Among 11 crystals of four elements, we search for one with a formation energy of -2.5828 eV/atom, within 0.0900 eV/atom. Candidates are calculated one at a time with PBEsol in VASP. Earlier calculations provide the mean nearest-neighbour distances below for the candidates.

| candidate | mean nearest-neighbour distance (Å) |
|---|---|
| Ca3CdPt3Pb (R-3m) | 2.91 |
| KHf2BiO6 (Amm2) | 2.13 |
| TiTaWSi6 (P2) | 2.53 |
| TiTaNbN3 (P-62m) | 2.06 |
| NbV2WGe8 (Pmmm) | 2.65 |
| MnAlFeNi (F-43m) | 2.45 |
| CaAlCuSb2 (P3m1) | 2.70 |
| Ti3Ta2Co4Cu (P4mm) | 2.56 |
| Zn2Be2SeS3 (P3m1) | 2.20 |
| GaIn4As3P2 (R3m) | 2.54 |
| YTaGe2O8 (I-4) | 1.84 |

For crystals of four elements, earlier results show mean nearest-neighbour distances and formation energies rising together in most cases, and the choice of candidates follows this.

The search begins with CaAlCuSb2, at -0.3692 eV/atom. This is too high, so a crystal with a smaller mean nearest-neighbour distance is next: TiTaNbN3, at 2.06 Å. It gives -1.4942 eV/atom. The value is above the target. A candidate with a smaller mean nearest-neighbour distance, YTaGe2O8 at 1.84 Å, gives -2.5254 eV/atom. This crystal satisfies the target within tolerance and is the one sought.